Which of 9 crystals of space group P4/mmm that contain nitrogen has a Young's modulus of 344.8 GPa, within 20.0 GPa? The Young's modulus is calculated for one candidate at a time with LDA in Quantum ESPRESSO 7.5.

The following table gives the volume per atom of the candidates. The values come from earlier calculations.

```
candidate  volume per atom (Å³)
Li5InTeN2                15.590
Zr2CN                    12.041
Nb2CN                    10.581
ScAlN2                    9.689
Li5GaTeN2                14.723
YScN2                    12.526
TiAlN2                    8.731
Hf2CN                    11.556
Ti2CN                     9.364
```

Among crystals of space group P4/mmm that contain nitrogen, a larger volume per atom has in earlier results mostly gone together with a lower Young's modulus. The search draws on this tendency.

For ScAlN2, the first candidate, the calculation yields 441.3 GPa. The value lies above the target. A larger volume per atom is called for, and Hf2CN, at 11.556 Å³, gives 518.1 GPa. With Hf2CN, the search moves away from the target. The volume per atom clearly does not account for everything. We proceed nonetheless. Since the value is too high, the next candidate should have a larger volume per atom. For Li5GaTeN2 (14.723 Å³), the result is 64.1 GPa. A linear estimate gives a volume per atom of about 12.765 Å³ for the target. Of the candidates left, YScN2 lies closest, at 12.526 Å³. It gives 354.2 GPa. With this result the target is met within the tolerance. This crystal is the answer, and the search took four runs.